**Dependence of the in-plane stress of BaHfFe2O6 (R3) on biaxial strain in the (10-10) plane**

The aim is to find the biaxial strain in the (10-10) plane at which the in-plane stress of BaHfFe2O6 (R3) reaches 1.841 GPa, within 0.400 GPa. This is determined by calculations with SevenNet-l3i5 in SevenNet 0.13.0. No settings other than -2, -1, +1 and +2 % are accessible to calculation.

The first run, at +2 %, gives 2.906 GPa. At this stage the result was too high. It is known that more stretching needs more tensile stress. Accordingly, the search moved to +1 %, where the calculated value was 1.709 GPa. This result lies within the tolerance, and the search ended. By interpolation between the calculated points, the setting for exactly 1.841 GPa is about +1.11 %.